Question: at which share of Re replaced by Os does the bulk modulus of Re (hcp) reach 338.00 GPa, within 2.00 GPa? I answer it with PET-OMAD-S calculations in UPET. The settings available to me are 0, 12.5, 50, 87.5 and 100 %, and no others.

First run at 100 %: 383.96 GPa. The first run already sat at an end of the available settings and gave a value that is too high. Only one direction is left to try. I took 50 %, which gives 361.42 GPa. The value moved toward the target without reaching it, so I continue to 12.5 % and get 337.26 GPa. The run at 12.5 % gives 337.26 GPa, which meets the target. I stop here after three runs. By interpolation between runs, I put the exact crossing of 338.00 GPa at about 13.6 %.